**Finding the strain along [001] under uniaxial stress that gives ZrTi3N4 (C2/m) the wanted density**

We looked for the strain along [001] under uniaxial stress at which the density of ZrTi3N4 (C2/m) comes to 5.869 g/cm³, give or take 0.004 g/cm³. All runs were done with PET-MAD-S 1.6 in UPET. Keep in mind that results exist only at -1.5, -0.75, 0, +0.75 and +1.5 %.

A first calculation at 0 % comes out at 5.897 g/cm³. So far the result is too high. We know that stretching a crystal usually lowers its density, so the search moves to +0.75 %. That run gives 5.878 g/cm³. The direction was right, the distance not yet. The next run, at +1.5 %, gives 5.857 g/cm³. The search ends without a match. The target of 5.869 g/cm³ falls between the results for +0.75 % and +1.5 %, two neighbouring settings, and neither comes close enough. The nearest is +0.75 % at 5.878 g/cm³, and a linear estimate puts the target at about +1.07 %.